Searching over the pressure for a chosen volume per atom of BeTe (zinc blende)

To find the pressure at which the volume per atom of BeTe (zinc blende) comes to 21.41 Å³ (within 0.03 Å³), I ran PBEsol calculations in GPAW 26.7.0. Settings other than 0, 0.5, 1, 1.5 and 2 GPa could not be run, so only those values are covered.

I began at 0 GPa and got 22.07 Å³. Given that pressure lowers the volume per atom and that the result is too high, 1 GPa is next. That run returned 21.72 Å³. A straight line through the last two runs reaches the target at about 1.89 GPa. The nearest available setting is 2 GPa, which gives 21.39 Å³. That is within tolerance of the target, so the search stops here.